**Setting the in-plane stress of Ni5Pd3 (Pm) through the choice of biaxial strain in the (001) plane**

Question: at which biaxial strain in the (001) plane does the in-plane stress of Ni5Pd3 (Pm) reach -10.3 GPa, within 0.9 GPa? We answer it with calculations using MEAM in LAMMPS 22 Jul 2025. The available settings are -2.4, -1.2, +1.2 and +2.4 %. There are no runs at any other setting.

Starting point: -1.2 %, which gives -5.0 GPa. The value so far is too high. Since more stretching needs more tensile stress, the next setting to try is -2.4 %, on the side that this points to. It gives -10.9 GPa. Inside the tolerance. The search finishes after two runs.